### Finding the right biaxial strain in the (10-10) plane for the mean nearest-neighbour distance of NbCrSe2 (P-6m2)

This search looks for the biaxial strain in the (10-10) plane that gives NbCrSe2 (P-6m2) a mean nearest-neighbour distance of 2.5077 Å, within 0.0050 Å. Each run is a calculation with PBEsol in GPAW. The calculations could be run only at -2, -1, 0, +1 and +2 %.

A first run at 0 % returns 2.4802 Å. A known effect guides the next step: stretching a crystal usually moves its atoms apart. The value so far is too low. So the search moves to +1 %. That run gives 2.5055 Å. This result is close enough to the target of 2.5077 Å. The search is over after two runs.